### Finding a chosen density among crystals that contain gold

The target is a density of 10.66 g/cm³, within 0.30 g/cm³. There are 9 crystals that contain gold to choose from. Candidates are calculated one by one, using SCAN in VASP 6.6.1.

The mean atomic mass is already available for all candidates. The table gives it.

| candidate | structure | mean atomic mass (u) |
|---|---|---|
| Li2TlAu | F-43m | 103.8 |
| ScAuO2 | R-3m | 68.5 |
| InNiAuSn | P3m1 | 122.3 |
| Au3Sn | Fm-3m | 177.4 |
| AuS | zinc blende | 114.5 |
| Ti3Au | Pm-3n | 85.1 |
| Au6SbAsO8 | P23 | 94.2 |
| MgAu3 | Cu3Au type | 153.8 |
| LiMgAuSn | F-43m | 86.7 |

For crystals that contain gold, earlier results link two properties. When the mean atomic mass is higher, the density is mostly higher. The search follows this trend.

The first calculation is for LiMgAuSn. It gives a density of 8.22 g/cm³. This lies below the target. A higher mean atomic mass should help. InNiAuSn is taken next, with a mean atomic mass of 122.3 u. The result is 10.64 g/cm³. That is close enough to 10.66 g/cm³. So this crystal is the answer. It took two runs.